**The pressure at which MgO (rock salt) attains a given band gap**

The pressure is sought at which MgO (rock salt) has a band gap of 5.2 eV, within 0.1 eV, using calculations with PBEsol in FLEUR. Runs could be performed at 0, 5, 10 and 20 GPa and at no other settings.

The first run, at 0 GPa, gives 4.6 eV.

The first run, at the extreme end of the available settings, gives a value below the target, so only the settings on one side remain. The next is 10 GPa, which gives 5.2 eV.

The search thus ends after two runs, the target of 5.2 eV being met within the tolerance.